Goal: a volume per atom of 11.811 Å³ for SnO2 (Pbcn), within 0.020 Å³, by adjusting the biaxial strain in the (001) plane. Calculations: LDA, CP2K. I have 0, +0.8, +1.6 and +2.4 % to choose from when setting up runs, and nothing in between.

First run: +1.6 %, result 11.711 Å³. The result so far is too low. Since stretching a crystal usually gives it more volume, I moved to +2.4 %, which gives 11.822 Å³. That is within the tolerance, so the search ends here. Interpolated between runs, 11.811 Å³ falls at roughly +2.321 %.